Calculations with PBEsol in VASP 6.6.1 seek the biaxial strain in the (0001) plane at which the in-plane stress of Li4NCl (R-3m) equals -1.16 GPa, within 0.10 GPa. Runs can be made at -1, -0.5, +0.5 and +1 % only.

The first run, at +0.5 %, gives 0.57 GPa.

The result so far was too high. Since more stretching needs more tensile stress, the next run used -1 %. It gave -1.22 GPa.

This is close enough to the target. The search took two runs in all.